**Search over biaxial strain in the (11-20) plane for a chosen density of GaN (wurtzite)**

Runs with PBEsol in Quantum ESPRESSO 7.5 are used to find the biaxial strain in the (11-20) plane at which GaN (wurtzite) reaches a density of 5.915 g/cm³. A deviation of up to 0.010 g/cm³ is accepted. Calculations are available only at -1.2, 0, +1.2 and +2.4 %.

At 0 %, the first run gives 6.113 g/cm³. A result that is too high calls for a change of setting. The change is chosen because stretching a crystal usually lowers its density. +1.2 % is taken next. It yields 6.013 g/cm³. A straight line through the last two runs reaches the target at about +2.4 %. The nearest available setting is +2.4 %. It gives 5.912 g/cm³. The target of 5.915 g/cm³ is reached within the tolerance. The search ends after three runs.